Searching films that contain silicon for a target ionisation energy

We search 13 films that contain silicon for an ionisation energy of 4.66 eV within 0.10 eV, computing one candidate at a time with PBEsol in Quantum ESPRESSO 7.5.

For each candidate we already know the mean nearest-neighbour distance from previous calculations, as the table shows.

```
candidate,crystal structure,film,mean nearest-neighbour distance (Å)
ZrSiO4(100),I-4m2,3.7 Å,1.764
Si3N4(0001),–,"7 Å, N at the surface",1.681
SiGeO4(100),Cmmm,12.1 Å,1.769
ZnSiN2(11-20),P3m1,4.6 Å,1.751
ZnSiP2(11-20),R3m,7.5 Å,2.222
SiGeN2O(001),P2_1,19.3 Å,1.700
MgSiN2(11-20),R3m,6.2 Å,1.761
SiO2(100),P4_12_12,7.6 Å,1.623
Si2GeN4(010),P2_1/m,6.0 Å,1.691
BaSiN2(001),Cmce,7.6 Å,1.938
CdAg2SiTe4(100),I-42m,15.7 Å,2.612
SnGeSiC(11-20),P3m1,7.4 Å,2.045
Si5GeC2(11-20),R3m,6.5 Å,2.063
```

Earlier results for films that contain silicon show that a larger mean nearest-neighbour distance mostly goes with a lower ionisation energy. We use this to choose the next candidate.

For SiGeN2O(001), the first candidate, you obtain 6.55 eV.

To bring the value down, you take Si5GeC2(11-20), with a larger mean nearest-neighbour distance (2.063 Å), and obtain 4.57 eV.

That matches the target of 4.66 eV, and the search ends after two runs.